### Picking a candidate from crystals that contain chlorine by maximum zone-centre phonon frequency without LO shift

Which of these 15 crystals that contain chlorine has a maximum zone-centre phonon frequency without LO shift of 828.97 cm⁻¹, to within 10.00 cm⁻¹? We find out by calculating candidates one after another with SevenNet-l3i5 in SevenNet 0.13.0.

For each candidate, the volume per atom from earlier calculations is listed below.

```
candidate                  volume per atom (Å³)
Ag2ClF (P4/mmm)                            19.1
Cu2BrCl (P3m1)                             21.4
Y4SbClO4 (C2/m)                            19.1
Cd4CCl4 (I4/mmm)                           20.4
In4PClO4 (C2/m)                            18.4
Mg2SnPCl3 (P4/mmm)                         22.8
Bi4PClO4 (C2/m)                            19.5
Na2Ge2Br3Cl3 (P-4m2)                       30.8
KNa2Cl3 (Immm)                             26.3
Na4CaTe2Cl2 (I4/mmm)                       28.4
SrClF (P4/nmm)                             20.4
Na6Se2ClO8F (Fm-3m)                        16.1
KHgCl3 (cubic perovskite)                  30.5
Y4AsClO4 (C2/m)                            18.2
Na4ZnTe2Cl2 (I4/mmm)                       27.7
```

Within crystals that contain chlorine, the maximum zone-centre phonon frequency without LO shift is mostly lower when the volume per atom is larger, based on earlier results. We lean on that here.

First up is SrClF, with a maximum zone-centre phonon frequency without LO shift of 301.65 cm⁻¹. The result is below target, so a smaller volume per atom is called for. Na6Se2ClO8F has 16.1 Å³ and comes out at 829.09 cm⁻¹. So this is the one, and the search ends here.